At which pressure does Si3Sn2C (P3m1) attain a density of 4.697 g/cm³ (tolerance 0.060 g/cm³)? This is addressed with PBEsol calculations performed in GPAW 26.7.0. Calculations are available only at the following settings: 0, 2, 4 and 8 GPa.

The first run, at 0 GPa, gives 4.416 g/cm³. The result so far is too low. Given that pressure raises the density, 2 GPa is chosen next and yields 4.556 g/cm³. From a straight line through the last two runs, the target lies at about 4.0 GPa. The run at 4 GPa, the closest available setting, gives 4.707 g/cm³. As this is within tolerance of the target value, no further runs are needed.